**Locating a prescribed band gap among crystals that contain oxygen**

Among 14 crystals that contain oxygen, a crystal is sought whose band gap lies within 0.200 eV of 3.393 eV. The band gap is obtained candidate by candidate from PBE calculations in Quantum ESPRESSO 7.5. The table below records the formation energy of the candidates, taken from earlier calculations.

```
candidate   structure  formation energy (eV/atom)
V2O3             R-3m                     -2.0193
SiGeSn2O8          P1                     -1.7190
Sr2ZrTiO6        Pmna                     -3.1745
Sr2ZrSnO6       Fm-3m                     -2.7294
Li2TaAsO6          R3                     -2.0513
KScSn2O6         Amm2                     -1.8713
ScNbGe2O6        Amm2                     -2.2209
NaLaZrHfO6        I-4                     -3.2056
LiInO2         P4/mmm                     -1.3372
NbFeO4          I-4m2                     -1.9938
NaYZr2O6         Amm2                     -3.0969
LaGaO3           R-3c                     -2.6462
MgTiO3           P4mm                     -2.7353
TaVO5          P4/nmm                     -2.6083
```

The choice among the candidates draws on earlier results for crystals that contain oxygen, in which those with a higher formation energy mostly have a smaller band gap.

The first candidate is TaVO5, whose band gap comes out as 1.888 eV. Since the value falls short of the target, the next candidate was chosen with a lower formation energy. This is NaLaZrHfO6, at -3.2056 eV/atom, and the result was 3.875 eV. A linear estimate from the last two results suggests a formation energy of roughly -3.0607 eV/atom. The closest remaining candidate is NaYZr2O6, with -3.0969 eV/atom, whose calculation yielded 3.455 eV. This identifies the crystal sought, and no further candidates need to be examined.